This section searches 14 crystals of space group P4mm that contain oxygen for one whose maximum zone-centre phonon frequency without LO shift is 420 cm⁻¹, within 20 cm⁻¹. Each candidate is calculated separately with PBEsol in VASP 6.6.1. The table below lists the mean nearest-neighbour distance of each candidate as obtained in earlier calculations.

| candidate | mean nearest-neighbour distance (Å) |
|---|---|
| SrTiO3 | 2.08 |
| CaNbNO2 | 2.00 |
| Cs3TaNb2O9 | 2.11 |
| TiPbTeO2 | 2.21 |
| Ti2GePbO6 | 1.94 |
| SrHfO3 | 2.18 |
| SrZrO3 | 2.16 |
| SnPbO3 | 2.14 |
| WSO6 | 1.61 |
| NaSbO2 | 2.14 |
| NaNbO3 | 2.04 |
| Mg2ZnCdO4 | 2.09 |
| CaZrPb2O6 | 2.14 |
| SrTiSnPbO6 | 2.10 |

Earlier results for crystals of space group P4mm that contain oxygen show that a larger mean nearest-neighbour distance mostly goes with a lower maximum zone-centre phonon frequency without LO shift. This tendency guided the choice of candidates.

Starting with SrTiO3, the calculated value is 544 cm⁻¹.

To lower the result, a candidate with a larger mean nearest-neighbour distance is selected: SrZrO3 (2.16 Å), giving 565 cm⁻¹.

Contrary to the rule of thumb, SrZrO3 gives a value further from the target. The mean nearest-neighbour distance is therefore not the sole factor, and the search goes on. Since the result is too high, TiPbTeO2 is chosen next for its larger mean nearest-neighbour distance of 2.21 Å. Its calculated value is 419 cm⁻¹.

As the result lies within the tolerance, the search ended with this crystal.